# Selection from crystals of three elements by effective electron mass

Using the unnamed code with r2SCAN+D4, the effective electron mass was computed candidate by candidate to find which of 12 crystals of three elements comes to 0.732 mₑ within 0.030 mₑ. For reference, the table below lists the minimum direct gap of all candidates, taken from earlier calculations.

| candidate | structure | minimum direct gap (eV) |
|---|---|---|
| RbAsF6 | R-3 | 6.7 |
| Bi4SeS5 | Pm | 1.0 |
| Al5As2P3 | R3m | 2.7 |
| In2TeSe | R3m | 0.6 |
| LaCuO2 | R-3m | 2.8 |
| H3C4O | P2_1/c | 3.0 |
| Al2Se2S | Imm2 | 2.7 |
| MgZn4O5 | C2/m | 2.5 |
| B2PN | P-6m2 | 0.6 |
| InCuSe2 | P6_3/mmc | 0.8 |
| SrCd2O3 | Immm | 1.2 |
| LiH2N | I-4 | 4.1 |

Among crystals of three elements, a larger minimum direct gap has mostly gone with a larger effective electron mass in earlier results, and the choice of candidates follows this trend.

The search opens with Al2Se2S, whose effective electron mass comes out at 0.374 mₑ.

Below target. Next is H3C4O, chosen for its larger minimum direct gap (3.0 eV), with the result 2.901 mₑ.

Too high. A crystal with a smaller minimum direct gap is chosen, LaCuO2 (2.8 eV), and gives 0.736 mₑ.

Hence this crystal is the one being looked for, and no further candidates need to be examined.